The search covers 12 films with (010) faces that contain selenium and seeks an electron affinity of 3.7 eV, within 0.1 eV, using PBEsol in VASP 6.6.1 for one candidate after another. Earlier calculations provide the band gap of every candidate. The table shows these values.

| candidate | crystal structure | film | band gap (eV) |
|---|---|---|---|
| Li2Ga2Se3S(010) | Cm | 9.8 Å | 1.0 |
| Zn5TeSeS3(010) | Imm2 | 5.9 Å | 1.4 |
| Mg4TeSe3(010) | Cm | 6.5 Å | 2.6 |
| Cd5Te4Se(010) | R3m | 9.1 Å | 1.4 |
| GeSnSb2Te3Se2(010) | Cm | 5.9 Å | 0.7 |
| Cd4HgTe4Se(010) | Imm2 | 11.4 Å | 0.8 |
| LiAsSe2(010) | Cc | 8.1 Å | 0.7 |
| Na2CdSnSe4(010) | C2/m | 9.9 Å | 0.5 |
| Ge3TeSeS(010) | Cm | 5.9 Å | 0.5 |
| Hg6Te5Se(010) | Cm | 13.7 Å | 0.2 |
| RbBSe3(010) | P2_1/c | 18.4 Å | 1.6 |
| CdHg2Te2Se(010) | – | 14 Å, Se at the surface | 0.4 |

The search relies on a trend from earlier results for films with (010) faces that contain selenium: where the band gap is larger, the electron affinity is mostly smaller.

A calculation for Ge3TeSeS(010), the first candidate, gives an electron affinity of 4.3 eV.

Too high. A candidate with a larger band gap follows, namely Li2Ga2Se3S(010) at 1.0 eV, and yields 4.4 eV.

The step to Li2Ga2Se3S(010) goes the wrong way despite the rule of thumb. The band gap guides the search only roughly. Since the value lies above the target, the search picks RbBSe3(010), whose band gap of 1.6 eV is larger. It gives 2.2 eV.

That is too low, so the next candidate has a smaller band gap: Zn5TeSeS3(010), with a band gap of 1.4 eV. It gives 3.8 eV.

With this match, the search concludes after four runs.